Runs with RPBE in SIESTA determine at which strain along [1-100] under uniaxial stress the band gap of Zn3GaInO6 (R3m) equals 1.38 eV, within 0.01 eV. Before these calculations, we relax all crystal structures with PBEsol. For this question, the workflow performs runs at 0, +1.2, +2.4 and +3.6 % and at no intermediate setting.

Starting at +3.6 %, the calculation gives 1.29 eV. The first run uses a setting at the end of the available range and gives a value that is too low. Only settings on one side remain, so the next run uses +2.4 %, which gives 1.32 eV.

The last two runs, joined by a straight line, point to roughly 0.0 %. At 0 %, the nearest available setting, the result is 1.38 eV. This lies within the tolerance of the target, so the search ends here.

The table below gives each run in turn, in the order in which it was made.

| strain (%) | band gap (eV) |
|---|---|
| 3.6 | 1.29 |
| 2.4 | 1.32 |
| 0 | 1.38 |